Finding the strain along [100] under uniaxial stress that gives Sr2RuSnO6 (I4/m) the uniaxial stress we want

At what strain along [100] under uniaxial stress does the uniaxial stress of Sr2RuSnO6 (I4/m) reach 3.57 GPa, to within 0.40 GPa? In this example we answer that question with MACE-MPA-0 calculations in MACE. You cannot pick any setting you like, though. A run can be carried out at -2.4, -1.2, +1.2 and +2.4 % only.

Our first calculation is at +1.2 %. The result is 1.75 GPa. So far the value is too low. Since more stretching needs more tensile stress, the next setting to try is +2.4 %, which gives 3.48 GPa. That is close enough to the target of 3.57 GPa, and we can stop.